## Searching crystals of three elements for a crystal with the density I need

The aim is to find, among 13 crystals of three elements, a crystal whose density is 4.14 g/cm³ to within 0.30 g/cm³. Each candidate is calculated in turn with PBEsol using VASP.

The table below gives the mean atomic mass of each candidate, which is already available.

<table>
<tr><th>candidate</th><th>structure</th><th>mean atomic mass (u)</th></tr>
<tr><td>CsZnBr3</td><td>P6_3/mmc</td><td>88</td></tr>
<tr><td>InNi2Bi</td><td>Pmn2_1</td><td>110</td></tr>
<tr><td>TaWMo6</td><td>Pm</td><td>118</td></tr>
<tr><td>In2CdSe4</td><td>spinel</td><td>94</td></tr>
<tr><td>Mg3Ni4Si3</td><td>Pm</td><td>39</td></tr>
<tr><td>Pb2OF2</td><td>P4_2/nmc</td><td>94</td></tr>
<tr><td>NiPtMo</td><td>Imm2</td><td>117</td></tr>
<tr><td>ScCrH2</td><td>Pmmm</td><td>25</td></tr>
<tr><td>FeCu5Se6</td><td>P3m1</td><td>71</td></tr>
<tr><td>Hf2Ti3O10</td><td>C2/m</td><td>44</td></tr>
<tr><td>LuYO3</td><td>C2/m</td><td>62</td></tr>
<tr><td>In2GeTe4</td><td>R-3m</td><td>116</td></tr>
<tr><td>NaZnF3</td><td>cubic perovskite</td><td>29</td></tr>
</table>

The choice of candidates is guided by earlier results for crystals of three elements, in which a higher mean atomic mass has mostly gone together with a higher density. The search begins with NiPtMo, for which the density is 14.37 g/cm³. Being too high, this calls for a candidate with a mean atomic mass that is lower. ScCrH2, at 25 u, gives 4.10 g/cm³. This is the one we were after, which ends the search after two runs.